Tuning the lattice parameter a of AlGa4Sb5 (Imm2) by share of Sb replaced by As

The question is at which share of Sb replaced by As the lattice parameter a of AlGa4Sb5 (Imm2) comes to 4.213 Å to within 0.020 Å. It is answered by calculations with MACE-MPA-0 in MACE. No setting other than 0, 40, 60, 80 and 100 % can be used in the runs.

First setting: 0 %. Result: 4.388 Å.

The first run used an end setting of the range and its result was too high, so only settings on one side remain. The next is 40 %, which gives 4.253 Å.

A straight line through the last two runs reaches the target at about 52 %. The nearest available setting is 60 %, which gives 4.178 Å.

The search ends without a match. Settings 40 % and 60 % are adjacent, and their results bracket the target of 4.213 Å, yet both fall outside the tolerance. The closest is 60 %, giving 4.178 Å. Linear interpolation between them places the target at about 51 %.